Which of 13 crystals of two elements has an estimated Vickers hardness of 9.55 GPa, within 0.30 GPa? Calculations in UPET 0.3.1 with PET-OMAD-S answer this, one candidate after another. The table below gives the bulk modulus for each candidate. These values come from earlier calculations.

| candidate | structure | bulk modulus (GPa) |
|---|---|---|
| Si9Sn | Imm2 | 81 |
| Si7Ge | R3m | 85 |
| Ge2C | I4_1/amd | 119 |
| AlP | wurtzite | 82 |
| AlP | zinc blende | 83 |
| Si7Sn3 | I-4m2 | 69 |
| Si5C | P3m1 | 104 |
| InP | zinc blende | 63 |
| Si7Sn | P-4m2 | 79 |
| Si5Ge | P3m1 | 84 |
| Si7C3 | Imm2 | 138 |
| SiC | P6_3mc | 213 |
| Si9Sn | R3m | 80 |

Among crystals of two elements, a higher bulk modulus mostly goes with a higher estimated Vickers hardness. Earlier results show this. We use it to choose the next candidate.

1. Si5Ge is the first candidate. It gives an estimated Vickers hardness of 7.35 GPa.
2. The value lies below the target. So the next candidate should have a higher bulk modulus. We take Si5C, whose bulk modulus is 104 GPa. The result is 8.78 GPa.
3. By a straight line through the last two results, the target lies near a bulk modulus of 115 GPa. We take Ge2C, whose bulk modulus of 119 GPa is closest among those left. It gives 9.38 GPa.

This crystal meets the target within the tolerance. No further candidates are needed.